Finding the biaxial strain in the (010) plane at which Sn4Se5S3 (Cm) reaches a chosen in-plane stress

This part asks at which biaxial strain in the (010) plane the in-plane stress of Sn4Se5S3 (Cm) comes to -0.91 GPa, with a tolerance of 0.20 GPa. To answer this, calculations were run with PBEsol in VASP. Only a fixed set of settings is available for the runs, namely -2, -1, +1 and +2 %.

Starting at +2 %, the calculated value is 1.50 GPa. Because more stretching needs more tensile stress, and the value at this point is too high, it makes sense to move to -1 %. This run gave -0.81 GPa. Since this lies within the tolerance, no further runs are needed.